### Adjusting the share of Sn replaced by Ge to reach a required mean nearest-neighbour distance of Sn4Se3S5 (single layer)

For Sn4Se3S5 (single layer), the share of Sn replaced by Ge is sought at which the mean nearest-neighbour distance comes to 2.466 Å (within 0.008 Å). Calculations with PET-OMat-S+D3(BJ) in UPET were used for this. Calculations can be carried out at 0, 25, 50, 75 and 100 % only.

Starting at 0 %, the result is 2.617 Å. The first run was made at an extreme of the available settings, and its result was too high. Only settings on one side therefore remain, so 25 % was tried next. This gave 2.553 Å. A linear estimate from the last two runs puts the target at about 59 %. The closest setting available, 50 %, was used and gives 2.499 Å. A straight line through the last two runs reaches the target at about 65 %. The nearest available setting is 75 %, which gives 2.472 Å. That lies within the tolerance, and no further runs were needed.

A summary of all runs, in the order of execution, is given here.

```
share replaced (%)  mean nearest-neighbour distance (Å)
0                                                 2.617
25                                                2.553
50                                                2.499
75                                                2.472
```